At which share of Co replaced by Pt does the lattice parameter c of Ti3Co3Si2Ge (P-62m) reach 3.818 Å, within 0.007 Å? Calculations with PET-OMat-S in UPET answer this. The available settings are limited to 0, 33.3, 66.7 and 100 %.

The search starts at 66.7 %, which gives 3.862 Å. Too high, but the direction is not yet known, so the next run is at 100 %. It gives 3.877 Å. The direction was wrong. On the other side, at 0 %, the result is 3.742 Å. With the target between the values at 0 % and 66.7 %, the run at 33.3 % comes next and gives 3.815 Å. This meets the target of 3.818 Å within the tolerance, and the search stops after four runs.

All runs are listed below in the order in which they were carried out.

```
share replaced (%)  c (Å)
66.7                3.862
100                 3.877
0                   3.742
33.3                3.815
```